The goal is a lattice parameter a of 5.317 Å for KF (rock salt), within 0.020 Å. We look for the pressure that gives it. The runs use PET-MAD-S 1.6 in UPET 0.3.1. Nothing between the listed points is computed. The available settings are 0, 4, 8 and 12 GPa.

We start at 12 GPa. The result is 4.968 Å. The value came out too low. What we know is that pressure usually shortens the lattice parameters. So 8 GPa is the sensible next step. It gives 5.052 Å. Still short of the target, though moving the right way. At 4 GPa we get 5.162 Å. From a straight line through the last two runs, the target sits at roughly −1.6 GPa. Running at 0 GPa, the closest option, gives 5.321 Å. That result falls inside the tolerance. The search ends here, with four runs in total.